**Search among crystals of space group P3m1 for a target maximum zone-centre phonon frequency without LO shift**

Which of 14 crystals of space group P3m1 has a maximum zone-centre phonon frequency without LO shift of 857.12 cm⁻¹, within 30.00 cm⁻¹? To answer this, we calculated the maximum zone-centre phonon frequency without LO shift of the candidates one at a time, with GFN1-xTB in tblite. For each of the candidates, the mean nearest-neighbour distance is available from previous calculations, as shown below.

```
candidate   mean nearest-neighbour distance (Å)
B3P2N                                      1.79
AlGa2P3                                    2.42
In3BN4                                     1.98
Ge2Sn9C                                    2.59
NbWMo2Se8                                  2.55
GaIn5As5P                                  2.58
SiGe4Sn3                                   2.52
NbW3SeS7                                   2.43
CuAgCl2                                    2.43
Ge4PbC3                                    2.00
Al3In3AsP5                                 2.46
Al4As3P                                    2.40
Si5Ge5C2                                   2.21
AlGa3SbP3                                  2.43
```

Earlier results for crystals of space group P3m1 show that those with a larger mean nearest-neighbour distance mostly have a lower maximum zone-centre phonon frequency without LO shift, and this was used to guide the choice of candidates.

A first calculation, for B3P2N, yielded a maximum zone-centre phonon frequency without LO shift of 969.55 cm⁻¹.

With the value above the target, we moved to In3BN4, whose mean nearest-neighbour distance of 1.98 Å is larger, and found 1009.00 cm⁻¹.

The calculation for In3BN4 did not follow the rule of thumb and led away from the target, so the mean nearest-neighbour distance cannot be the whole story. We pressed on with the remaining candidates. Since the value lay above the target, the next candidate was Si5Ge5C2, which has a larger mean nearest-neighbour distance of 2.21 Å, and its calculation returned 715.01 cm⁻¹.

This is too low, so we turned next to a crystal with a smaller mean nearest-neighbour distance, namely Ge4PbC3, whose mean nearest-neighbour distance is 2.00 Å. It gave 867.24 cm⁻¹.

This is the crystal that was sought, so the search ended here after four runs.